Finding the strain along [1-100] under uniaxial stress that gives Ru (hcp) a desired product of resistivity and mean free path

For Ru (hcp), the strain along [1-100] under uniaxial stress is sought at which its product of resistivity and mean free path comes to 4.607 ×10⁻¹⁶ Ω m², within 0.004 ×10⁻¹⁶ Ω m², by means of PBEsol calculations performed with the unnamed code. Calculations are available only at 0, +1.2, +2.4 and +3.6 %, so the answer can be given only in terms of these settings.

The first setting tried is +2.4 %, which gives 4.632 ×10⁻¹⁶ Ω m².
This is too high, and a single run does not show in which direction the setting should move, so a second run is made at 0 %, giving 4.580 ×10⁻¹⁶ Ω m².
Drawing a straight line through the two most recent runs places the target at roughly +1.2 %, so the next run is made at the nearest available setting, +1.2 %, and gives 4.604 ×10⁻¹⁶ Ω m².
This falls within the tolerance around the target of 4.607 ×10⁻¹⁶ Ω m², so the search closes after three runs.